Searching among crystals that contain germanium for a chosen Young's modulus

The aim is to find which of 13 crystals that contain germanium has a Young's modulus of 285 GPa, within 10 GPa. The Young's modulus is calculated with MACE-MPA-0 in MACE 0.3.16, one candidate at a time. The volume per atom of each candidate is already known from earlier calculations and is listed in the table below.

| candidate | structure | volume per atom (Å³) |
|---|---|---|
| SiGeSn2O8 | C2/m | 10.6 |
| Co3PdSi3Ge | Pm | 12.8 |
| SrGeO3 | cubic perovskite | 11.4 |
| TiVGe2 | P4/mmm | 16.2 |
| Si2Ge3Sn | I-4m2 | 23.9 |
| Cu2HgGeS4 | P1 | 20.8 |
| Ge5Sn4Pb | R3m | 29.9 |
| NiPd3Si2Ge2 | Pm | 14.9 |
| Ni5Si3Ge2 | C2/m | 13.0 |
| TiGeN2O | Cc | 15.9 |
| Ga2GeO5 | C2/c | 11.4 |
| GaAuGeTe2Se2 | C2 | 28.9 |
| Co3NiSiGe | Pm | 11.1 |

Among crystals that contain germanium, a larger volume per atom has mostly gone together with a lower Young's modulus in earlier results, and the search uses this as a guide. The first calculation, for Ge5Sn4Pb, yields a Young's modulus of 40 GPa. To raise the value toward the target, we move to a smaller volume per atom with Co3NiSiGe, whose volume per atom is 11.1 Å³. Its result is 220 GPa. The value is below the target. The next candidate therefore has a smaller volume per atom: SiGeSn2O8, at 10.6 Å³, gives 291 GPa. This crystal meets the requirement, and the search is complete after three runs.